The following question is considered: at which biaxial strain in the (0001) plane is a volume per atom of 27.57 Å³ obtained for Ge3Sn (P-3m1), within 0.07 Å³? It is answered by calculations with PBE in GPAW. The settings open to calculation are restricted to -1.6, -0.8, 0, +0.8 and +1.6 %.

A first calculation is made at 0 %, giving 26.88 Å³. The value obtained so far is too low. Since stretching a crystal usually gives it more volume, the next run is made at +1.6 %, which gives 27.58 Å³.

The deviation from the target of 27.57 Å³ is within the tolerance, so the search stops here, after two runs in all. Interpolated between the runs, the setting for exactly 27.57 Å³ is about +1.577 %.